This search asks which biaxial strain in the (0001) plane gives C (R-3m) a volume per atom of 8.117 Å³, to within 0.030 Å³. Each step is a GFN1-xTB calculation in tblite. Only the settings -4.5, -3, -1.5 and 0 % are available for calculation.

We start at 0 % and obtain 8.606 Å³.
The value so far is too high. Since stretching a crystal usually gives it more volume, the next run moves to -3 %, which gives 8.137 Å³.
That meets the target of 8.117 Å³ within the tolerance, so no further runs are needed.